Which of 11 films that contain nitrogen has a surface energy of 0.53 J/m², within 0.10 J/m²? To find out, the surface energy is calculated for one candidate at a time with r2SCAN+D4 in the unnamed code.

The mean nearest-neighbour distance of every candidate is already known from earlier calculations, as the following table shows.

| candidate | crystal structure | film | mean nearest-neighbour distance (Å) |
|---|---|---|---|
| In3P2N(11-20) | P3m1 | 3.9 Å | 2.276 |
| AlN(11-20) | wurtzite | 6.3 Å | 1.813 |
| Zn2GaNO2(100) | Cmc2_1 | 9.6 Å | 1.905 |
| Ga2PN(11-20) | P3m1 | 5.3 Å | 1.997 |
| Ga3AlN4(010) | C2/m | 4.5 Å | 2.020 |
| InAlN2(11-20) | R-3m | 9.2 Å | 2.006 |
| CsCN(010) | Amm2 | 17.2 Å | 1.865 |
| Al2BN3(100) | Cmc2_1 | 13.4 Å | 1.684 |
| Ga5AsP3N(100) | Imm2 | 5.6 Å | 2.224 |
| Sr2NF(001) | Fd-3m | 5.3 Å | 2.482 |
| Si3N4(0001) | P6_3/m | 4.4 Å | 1.659 |

The choice of candidates is guided by what earlier results show for films that contain nitrogen, namely that those with a larger mean nearest-neighbour distance mostly have a lower surface energy. For the first candidate, Ga5AsP3N(100), the surface energy is found to be 1.07 J/m². Because the last value is too high, the next candidate should have a larger mean nearest-neighbour distance. In3P2N(11-20), at 2.276 Å, is chosen and yields 0.58 J/m². Because this result meets the target of 0.53 J/m² within the tolerance, this crystal is the one the search was after.